At which biaxial strain in the (0001) plane does MoS2 (P6_3/mmc) attain a minimum direct gap of 2.411 eV, within 0.030 eV? Non-SCC DFTB+LJ calculations in DFTB+ address this. Geometry relaxation had been carried out with PBE+D3(BJ) before these calculations. We considered exclusively the values -1.5, 0, +1.5 and +3 %.

Starting from 0 %, the result is 2.182 eV. This is too low, and one run does not indicate the direction, so a second run at −1.5 % follows. It gives 2.421 eV. This lies within the tolerance of the target, so the search ends after two runs.